**Finding the biaxial strain in the (001) plane at which CaEuMn4P4 (P2/m) has a desired strain normal to the plane**

Calculations with MACE-MPA-0 in MACE 0.3.16 were used to locate the biaxial strain in the (001) plane at which the strain normal to the plane of CaEuMn4P4 (P2/m) came to 0.50 %, within 0.09 %. Only the settings -1.6, -0.8, +0.8 and +1.6 % were available for the calculations.

We started at +1.6 % and obtained -0.85 %.

The result was too low, so the next setting was taken on the side indicated by the relation that a crystal that is stretched in a plane usually gets thinner across it. +0.8 % was then calculated, giving -0.45 %.

A straight line through the last two runs reached the target at about -1.10 %. The nearest available setting, -0.8 %, gave 0.50 %.

This value fell within the tolerance, so the search was concluded after three runs.